I search for the strain along [11-20] under uniaxial stress that brings the volume per atom of MgZnO2 (P3m1) to 11.826 Å³ ± 0.006 Å³, calculating with PET-OMAD-S in UPET. Runs are available at -2.25, -1.5, -0.75 and 0 % and at no other settings.

At 0 %, the result is 11.869 Å³. My current result is too high, and stretching a crystal usually gives it more volume. I therefore chose -0.75 % and obtained 11.844 Å³. The linear estimate from the last two runs is about -1.29 %. I run the closest setting, -1.5 %, and get 11.815 Å³. The search ends without a match. Results for -1.5 % and -0.75 %, adjacent settings, fall on either side of 11.826 Å³, and both are outside the tolerance. -1.5 % comes closest at 11.815 Å³. Interpolating linearly between them, I estimate the target setting at about -1.22 %.